For ZnTe (zinc blende), the share of Zn replaced by Mg giving a volume per atom of 32.4 Å³ within 0.3 Å³ is located by calculations with PBEsol in GPAW. Runs can be performed at 0, 25, 50, 75 and 100 %, and at no other setting.

Run 1 is made at 50 % and gives 30.5 Å³. Being too low, and with the direction not yet known from one run, the result calls for a second run at 25 %. This gives 29.1 Å³. A straight line through the last two runs reaches the target at about 84 %. The nearest available setting is 75 %, which gives 31.9 Å³. The last step went in the right direction but not far enough. The next run, further on at 100 %, gives 33.3 Å³. The target of 32.4 Å³ falls between the results for 75 % and 100 %, which are neighbouring settings. Both results miss it by more than the tolerance. The nearest is 75 %, which gives 31.9 Å³. On a straight line between the two, the target corresponds to roughly 84 %.